The question here is which of the 14 crystals that contain cadmium comes to a band gap of 3.560 eV, to within 0.090 eV. Calculations are done one candidate at a time, with r2SCAN in VASP 6.6.1. All structures were relaxed with PBEsol in an earlier step, and were not relaxed again for these calculations. Known values of mean atomic mass for all candidates:

\begin{tabular}{lr}
\hline
candidate & mean atomic mass (u) \\
\hline
Zn3Cd2SeS4 (R3m) & 62.8 \\
Cd4SeS3 (Pm-3m) & 78.1 \\
Cd3GeS4 (R3m) & 67.3 \\
SrCdO2 (P4/mmm) & 58.0 \\
MgZn2Cd2Te5 (Imm2) & 101.8 \\
In2CdO4 (spinel) & 58.0 \\
Zn3CdS4 (P3m1) & 54.6 \\
Cd2Hg2SeS3 (P3m1) & 100.1 \\
Lu4CdNi (F-43m) & 145.2 \\
Zn2CdBr4F2 (I4/mmm) & 66.8 \\
CdGeP2 (R3m) & 61.7 \\
CdTiO3 (R-3) & 41.7 \\
Cd2Pb2Sb3P (C2) & 129.4 \\
CdSnO3 (Pnma) & 55.8 \\
\hline
\end{tabular}

Earlier results for crystals that contain cadmium show that those with a higher mean atomic mass mostly have a smaller band gap, and this guided the choice of candidates.

Zn3Cd2SeS4 is calculated first and gives 1.809 eV. Too low. Moving to a lower mean atomic mass, the search takes CdTiO3, at 41.7 u, which returns 3.543 eV. This crystal meets the target within the tolerance, and the search finished after two runs.